This search addresses the strain along [0001] under uniaxial stress at which Hf3N2 (R-3m) attains a mean nearest-neighbour distance of 2.272 Å (tolerance 0.001 Å), using VASP 6.6.1 at the PBE level. Calculations were restricted to -2, -1, 0, +1 and +2 %.

At −1 %, a value of 2.268 Å is obtained. Because stretching a crystal usually moves its atoms apart and the current value was too low, 0 % was chosen for the next run, giving 2.272 Å. With this value, the target of 2.272 Å is reached within the tolerance after two runs, and the search was stopped.